The search concerned 15 crystals of space group P-4m2 that contain tin. A volume per atom of 21.105 Å³, with a tolerance of 0.900 Å³, was to be found, and the candidates were calculated one at a time at the PBE level with VASP.

The table below gives the previously known mean atomic mass of each candidate.

| candidate | mean atomic mass (u) |
|---|---|
| Nb5VSn2 | 94 |
| Mg2CuAuSn2 | 91 |
| LiTlSnP2 | 78 |
| ZrTiPd2Sn2 | 98 |
| LiInSnSb2 | 97 |
| LiTlSnAs2 | 96 |
| ZrSnO4 | 46 |
| Ge6SnPb5 | 133 |
| LiTlSnSb2 | 115 |
| Hf3SnO8 | 65 |
| Zn2HgSn3P6 | 73 |
| Si3Sn | 51 |
| Si2GeSn | 62 |
| SnGeSiC | 58 |
| InAu2Sn2Sb | 145 |

In earlier results for crystals of space group P-4m2 that contain tin, candidates with a higher mean atomic mass mostly showed a larger volume per atom as well. The search is directed accordingly. A first calculation for InAu2Sn2Sb gave 26.079 Å³. A result above the target was obtained, so Ge6SnPb5 was selected, having a lower mean atomic mass of 133 u. The calculation gave 32.905 Å³. Contrary to the rule of thumb, the result for Ge6SnPb5 departed from the target. The mean atomic mass alone is thus insufficient as a guide, and the search was continued. Since the last result was too high, a candidate with a lower mean atomic mass was taken. For Mg2CuAuSn2 (91 u), 21.668 Å³ was obtained. This crystal is therefore the one that was sought, and the search is ended.